We vary the thickness of a film with (11-20) faces for Hg2TeSe (P3m1). The goal is a minimum direct gap of 1.8 eV, within 0.1 eV. The calculations use PBE+D3(BJ) in CP2K. These calculations start from structures relaxed with PBEsol. The runs are limited to 4.5, 6.7, 8.9 and 11.2 Å.

At 8.9 Å, the first run gives 1.0 eV. Too low so far. A single run cannot show the direction. We therefore try 4.5 Å, which gives 1.8 eV. This value is close enough to the target. No further runs are needed.